**Finding a crystal with a chosen electron affinity among films that contain aluminium**

Which of 10 films that contain aluminium has an electron affinity of 3.9 eV, within 0.1 eV? The electron affinity is calculated for one candidate at a time with LAK in VASP. Structural relaxation was done beforehand with PBE, a different method from that of the calculations themselves.

The following values of band gap come from earlier calculations on the candidates.

```json
[
  {"candidate": "GaAlN2(11-20)", "crystal structure": "P3m1", "film": "9.5 Å", "band gap (eV)": 2.78},
  {"candidate": "Al2GaAs2P(010)", "crystal structure": "Imm2", "film": "6.0 Å", "band gap (eV)": 0.96},
  {"candidate": "AlGaIn2As4(010)", "crystal structure": "Cm", "film": "10.5 Å", "band gap (eV)": 1.39},
  {"candidate": "Al3PN2(100)", "crystal structure": "Imm2", "film": "10.0 Å", "band gap (eV)": 2.40},
  {"candidate": "AlB2N3(100)", "crystal structure": "Imm2", "film": "4.1 Å", "band gap (eV)": 1.80},
  {"candidate": "Al5B5Sb2As8(11-20)", "crystal structure": "–", "film": "9 Å, Sb at the surface", "band gap (eV)": 0.77},
  {"candidate": "Al4InAs2P3(11-20)", "crystal structure": "R3m", "film": "4.0 Å", "band gap (eV)": 2.56},
  {"candidate": "InAlN2(100)", "crystal structure": "Pna2_1", "film": "14.4 Å", "band gap (eV)": 1.38},
  {"candidate": "AlAs(110)", "crystal structure": "zinc blende", "film": "12.2 Å", "band gap (eV)": 1.61},
  {"candidate": "AlN(11-20)", "crystal structure": "wurtzite", "film": "11.0 Å", "band gap (eV)": 3.51}
]
```

Among films that contain aluminium, a larger band gap has mostly gone with a smaller electron affinity in earlier results, and the search uses this as a guide.

The first candidate is AlAs(110), with an electron affinity of 4.1 eV. To bring the value down, a crystal with a larger band gap is chosen: Al3PN2(100), at 2.40 eV. It gives 3.3 eV. A straight line through the last two results puts the target at a band gap of about 1.81 eV. Among the crystals left, AlB2N3(100) comes nearest, at 1.80 eV, and gives 3.9 eV. This is the crystal the search was looking for, found after three runs.